# A target Debye temperature among crystals of space group P4/mmm

The aim is to find, among 11 crystals of space group P4/mmm, a crystal whose Debye temperature is 722.7 K within 20.0 K. Each candidate is calculated in turn with PBEsol in VASP. The mean atomic mass of each candidate is already known:

```
candidate,mean atomic mass (u)
TiRu2Mo,86.49
Al5CuRuW,60.42
NiAg2Rh,94.34
Y3Zn2Au,99.07
LiNiO2,24.41
CaLi4Se2I2,53.29
Sr2InSbO6,50.78
NbVC2,41.97
AgInTe2,119.47
SnPb,162.95
CsNaF2,48.47
```

Among crystals of space group P4/mmm, a higher mean atomic mass mostly goes with a lower Debye temperature, according to earlier results. The choice of candidate follows this.

The first candidate is CaLi4Se2I2, and its Debye temperature comes out as 204.7 K. That lies below the target. Choosing a lower mean atomic mass leads to LiNiO2, at 24.41 u, which gives 732.7 K. It is therefore the crystal that was sought, and no further candidates need checking.